### Finding the pressure at which Sc3InN4 (Pm-3m) reaches a given lattice parameter a

Using MACE 0.3.16 and MACE-MPA-0, we sought the pressure at which the lattice parameter a of Sc3InN4 (Pm-3m) comes to 4.4580 Å, with a tolerance of 0.0060 Å. We can run at 0, 5, 10, 15 and 20 GPa and at no other setting.

The first run, at 0 GPa, gives 4.5553 Å. 5 GPa is run next, because the value is too high and pressure usually shortens the lattice parameters. It gives 4.5179 Å. A linear estimate from the last two runs puts the target at about 13.0 GPa, so we run the closest setting, 15 GPa, and get 4.4566 Å. That is within tolerance, so no further run is needed. The search took three runs.

The full sequence of runs is given below.

\begin{tabular}{lr}
\hline
pressure (GPa) & a (Å) \\
\hline
0 & 4.5553 \\
5 & 4.5179 \\
15 & 4.4566 \\
\hline
\end{tabular}